Finding the biaxial strain in the (001) plane that gives SiC (zinc blende) the wanted volume per atom

The question is at which biaxial strain in the (001) plane the volume per atom of SiC (zinc blende) reaches 10.45 Å³, within 0.01 Å³. I answer it with PBE calculations in Quantum ESPRESSO 7.5. The settings open to me are -0.5, 0, +0.5 and +1 %. Nothing in between can be run.

At +0.5 % the result is 10.56 Å³. Status: the value is too high. From physics, stretching a crystal usually gives it more volume. I therefore ran −0.5 % next, which returned 10.42 Å³. The runs at −0.5 % and +0.5 % bracket the target. The next run, at 0 %, gives 10.49 Å³. Conclusion: no available setting gives 10.45 Å³ within tolerance. The results for −0.5 % and 0 %, which sit next to each other, fall on either side of it. −0.5 % comes closest with 10.42 Å³. Interpolating linearly between the two, I expect the target at about −0.29 %.

Below is a summary of each run mentioned so far, kept in the order they were made.

| strain (%) | volume per atom (Å³) |
|---|---|
| 0.5 | 10.56 |
| −0.5 | 10.42 |
| 0 | 10.49 |